The density of 9 crystals of four elements is calculated one candidate at a time, with SevenNet-l3i5 in SevenNet, until one reaches 3.8 g/cm³ within 0.3 g/cm³. The following table gives the known mean atomic mass of each candidate.

| candidate | mean atomic mass (u) |
|---|---|
| AlGaIn3As5 (Cm) | 81.6 |
| HfAg2PbSe4 (I-4) | 114.7 |
| Hf3Co3SiGe2 (P-6) | 98.4 |
| LaY5Ta2O14 (C2/m) | 53.2 |
| MgH2SO5 (C2/c) | 15.4 |
| Hf8Al4CN3 (P-3m1) | 99.4 |
| AlGaIn2S6 (R3) | 51.9 |
| HfTiCN (P3m1) | 63.1 |
| Sc2NiGeN4 (P-6m2) | 34.7 |

Within crystals of four elements, earlier results show mean atomic mass and density mostly rising together, a higher mean atomic mass with a higher density. This guides the search.

First candidate: HfTiCN. Its density comes out as 9.3 g/cm³. This is too high, so the next candidate has a lower mean atomic mass: MgH2SO5, with 15.4 u. It gives 2.5 g/cm³. Drawing a straight line through the two most recent results points to a mean atomic mass of roughly 24.5 u. Among the candidates left, Sc2NiGeN4 lies closest, at 34.7 u, and its calculation returned 4.8 g/cm³. After three runs, no crystal was found. The results so far and the guiding rule place the mean atomic mass of the wanted crystal between 15.4 u and 34.7 u. None of the remaining candidates lies in this interval. The nearest value was that of Sc2NiGeN4, 4.8 g/cm³.